Finding a target ionisation energy among films that contain barium

We search among 8 films that contain barium for one with an ionisation energy of 4.8 eV within 0.2 eV, computing one candidate after the other with HISS in the unnamed plane-wave code. The calculations start from structures already relaxed with HSE06.

Earlier calculations give the band gap of each candidate, as the following table lists.

| candidate | crystal structure | film | band gap (eV) |
|---|---|---|---|
| BaMoO4(001) | I4_1/a | 12.6 Å | 6.4 |
| BaY2NiO5(100) | Immm | 5.6 Å | 3.7 |
| Ba2CuP2O8(001) | C2/m | 6.6 Å | 4.7 |
| Ba3MoO6(010) | C2/m | 6.0 Å | 4.1 |
| Ba2ZnAsN(010) | P2_1/m | 8.3 Å | 1.5 |
| Ba2HfSe4(100) | I4/mmm | 7.7 Å | 1.9 |
| Ba3ZnN2O(110) | P4/mmm | 8.6 Å | 1.7 |
| BaTiS4(001) | C2/c | 11.1 Å | 2.6 |

Among films that contain barium, a larger band gap mostly goes with a higher ionisation energy, according to earlier results. This guides our choice of candidates.

First we compute Ba3MoO6(010) and find an ionisation energy of 5.6 eV. Too high, so we turn to a smaller band gap and pick BaTiS4(001) (2.6 eV). The result is 6.1 eV. The result for BaTiS4(001) moves away from the target, against the rule of thumb, so the band gap is not all that counts. The search continues. Since the value is too high, we choose Ba2ZnAsN(010), with a smaller band gap of 1.5 eV, and obtain 3.3 eV. A linear estimate from the last two results suggests a band gap of roughly 2.1 eV. The closest remaining candidate is Ba2HfSe4(100) (1.9 eV), which yields 4.9 eV. With this the target 4.8 eV is reached, and this crystal is our answer. The search uses four runs.